The goal is to find the biaxial strain in the (110) plane that brings the strain normal to the plane of Ba2ZrTiO6 (P4/mmm) to -1.131 %, with a tolerance of 0.100 %. Each run is a PET-MAD-S 1.6 calculation in UPET 0.3.1. In this exercise, calculations are limited to -2, -1, +1 and +2 %.

Our first run is at -1 %. The result is 0.598 %. At this point the result is too high, and a crystal that is stretched in a plane usually gets thinner across it. The search therefore continues with +1 %, which yields -0.574 %.

A straight line through the last two runs reaches the target at about +2.0 %. The nearest available setting is +2 %, which gives -1.116 %. That meets the target of -1.131 % within the tolerance, and the search ends.